Which of 9 crystals of space group P-3m1 has a volume per atom of 15.8 Å³, within 0.4 Å³? Candidates are calculated one after another with PBE, run in VASP 6.6.1. Listed below is the mean atomic mass of each candidate, known beforehand.

```
candidate  mean atomic mass (u)
CaLi2O2                    17.2
Sc2SiF2                    31.2
NbAl2N3                    31.5
Si3Se2                     48.4
AlIn3N2                    66.6
TaAl5B                     46.7
MgB                        17.6
Ti2Se3                     66.5
GaIn2P3                    65.4
```

Earlier results for crystals of space group P-3m1 show that those with a higher mean atomic mass mostly have a larger volume per atom. This was used to guide the choice.

First candidate: MgB. Result: 13.8 Å³. Too low. Next comes Sc2SiF2, whose mean atomic mass is higher (31.2 u). Result: 15.6 Å³. Sc2SiF2 meets the target of 15.8 Å³ with 15.6 Å³, after two runs.